To find the share of N replaced by P at which YAl3N4 (Cm) has a lattice parameter b of 3.9972 Å (within 0.0200 Å), calculations were run with PBE using VASP 6.6.1. The data set contains runs for 0, 25, 50, 75 and 100 %, and for no other settings.

The search starts at 25 %, where the result is 3.4500 Å. That is too low, but one result alone does not tell which way to move. So the next run is at 50 %, which gives 3.6446 Å. A linear estimate from the last two runs gives about 95 %. The next run is therefore at 100 %, the nearest available setting, and the result is 4.0026 Å. Since this falls within the tolerance, the search is complete.